**Finding the thickness of a film with (010) faces at which FeCoNi (Imm2) reaches a target density of states near the Fermi level**

Question: at which thickness of a film with (010) faces does the density of states near the Fermi level of FeCoNi (Imm2) reach 1.534 states/eV per atom, within 0.020 states/eV per atom? Calculations with PBEsol in the unnamed code answer it. Runs are possible only at 3.5, 5.3, 7 and 8.8 Å.

We start at 5.3 Å and get 1.244 states/eV per atom. The value is too low. To learn which way it moves, we run at 7 Å as well and obtain 1.185 states/eV per atom. The value moved away from the target. We turn around and try 3.5 Å, which gives 1.524 states/eV per atom. The value falls within the tolerance. No further run is needed.

All runs described above appear here in the order of their execution.

| thickness (Å) | DOS within 0.2 eV of the Fermi level (states/eV per atom) |
|---|---|
| 5.3 | 1.244 |
| 7 | 1.185 |
| 3.5 | 1.524 |